Problem: at which biaxial strain in the (010) plane does the mean nearest-neighbour distance of Ga2AsP (Cm) reach 2.4020 Å, within 0.0020 Å? Calculations with PBEsol in the unnamed code answer this. Runs can be done only at 0, +1, +2 and +3 %.

A first calculation at +3 % yields 2.4119 Å.

Here the value is too high. It is known that stretching a crystal usually moves its atoms apart, so +2 % is chosen next. The run gives 2.4024 Å. Here the result meets the target of 2.4020 Å within the tolerance, and the search is finished.